Using rev-vdW-DF2 in CP2K 2026.2, we look for the thickness of a film with (11-20) faces at which the density of states near the Fermi level of TaWMo (P3m1) equals 0.67 states/eV per atom to within 0.02 states/eV per atom. Keep in mind that the geometries come from a PBE relaxation carried out beforehand. Keep in mind that calculations are available only at 4.5, 6.8, 9.1 and 11.3 Å, so the answer has to be one of these settings.

At 9.1 Å, the first calculation yields 0.73 states/eV per atom. Too high. To learn which direction helps, we make a second run at 4.5 Å and obtain 1.21 states/eV per atom. We moved away from the target, so the next run is at 11.3 Å, in the opposite direction. It gives 0.67 states/eV per atom. The run at 11.3 Å gives 0.67 states/eV per atom and meets the target of 0.67 states/eV per atom, after three runs.